### Selecting from crystals of space group Cm by formation energy

Among 10 crystals of space group Cm, one with a formation energy of -0.2659 eV/atom within 0.0300 eV/atom is sought. SevenNet-l3i5 calculations in SevenNet 0.13.0, one candidate at a time.

The mean nearest-neighbour distance of the candidates, from earlier calculations:

```
candidate      mean nearest-neighbour distance (Å)
AlGa2InSb3As                                2.6198
AlGaIn2N4                                   1.9916
Ga4SbAs3                                    2.5148
B6PN5                                       1.5892
HfSnSO3                                     2.1310
AlGa2InSb2As2                               2.5662
Ga4In2As5P                                  2.4853
Na4SiGeS6                                   2.3777
AlGaIn2S5O                                  2.2962
CuAgGeSe3                                   2.4482
```

In earlier results for crystals of space group Cm, mean nearest-neighbour distances and formation energies mostly rise together: a larger mean nearest-neighbour distance usually means a higher formation energy. This guides the choice.

The first candidate, Ga4In2As5P, gives -0.3099 eV/atom.

Since the result falls short, the next pick has a larger mean nearest-neighbour distance: Ga4SbAs3 at 2.5148 Å, yielding -0.2625 eV/atom.

Match found after two runs: this crystal meets -0.2659 eV/atom within tolerance.